### Finding a wanted effective hole mass among crystals of three elements

Among 11 crystals of three elements, you look for an effective hole mass of 0.43 mₑ, with a tolerance of 0.10 mₑ. The calculations run one by one in SIESTA 5.4.2 with AM05. The structures come from an earlier relaxation with PBEsol, not with the method used here. The table below lists the band gap of each candidate, taken from earlier calculations.

```
candidate  structure  band gap (eV)
Sc5GaN6        P-6m2            0.9
LaAlSe3         R-3c            0.7
LiNbO3           R3c            3.4
Si2SnO6           C2            3.4
MgZn3O4         P3m1            1.3
NaAgBr2       P4/mmm            1.0
Ga5As4P        I-4m2            0.9
In2Se2S           P1            1.2
ScAuO2      P6_3/mmc            1.9
ZrSi2O6           C2            5.3
GaAl3N4         C2/m            2.9
```

We pick candidates with a simple rule that holds for crystals of three elements: a larger band gap usually comes with a larger effective hole mass.

1. LaAlSe3 comes first, with an effective hole mass of 0.30 mₑ.
2. Too low, so you choose Ga5As4P, whose band gap is larger at 0.9 eV. The calculation gives 0.11 mₑ.
3. The rule of thumb fails for Ga5As4P, whose result lies further from the target. Other factors besides the band gap matter, and the search continues. Since the value falls short of the target, MgZn3O4 comes next, with a larger band gap of 1.3 eV. It gives 0.80 mₑ.
4. Joining the last two results by a straight line, you expect the target at a band gap of about 1.1 eV. You pick In2Se2S, at 1.2 eV, and get 0.40 mₑ.

The value is close enough to 0.43 mₑ, so this crystal is the answer.